We're searching for the biaxial strain in its plane that gives WS2 (single layer) a minimum direct gap of 2.13 eV, plus or minus 0.03 eV, by running HSE06 in Quantum ESPRESSO at several settings. One thing to keep in mind: the structures were relaxed beforehand with a different method, PBEsol. The set of possible runs is limited to -2, -1, 0, +1 and +2 %.

So first we try 0 %. That gives 2.42 eV. That's too high, but one run doesn't tell us which way to go, so we try +2 % next. It gives 2.12 eV. This is close enough to the target of 2.13 eV, and we can stop.